This page records a search for the biaxial strain in the (010) plane that gives Co3Si2Ge (Cmmm) a volume per atom of 11.24 Å³, within 0.02 Å³. All runs were made with PET-OMat-S in UPET 0.3.1. Runs can be performed at the following settings only: -2, -1, 0, +1 and +2 %.

A first run at -1 % gives 11.31 Å³.

It is known that stretching a crystal usually gives it more volume. With the current value too high, the search was therefore moved to -2 %, which gave 11.25 Å³. This result is accepted, as it falls within the tolerance of the target. The search required two runs.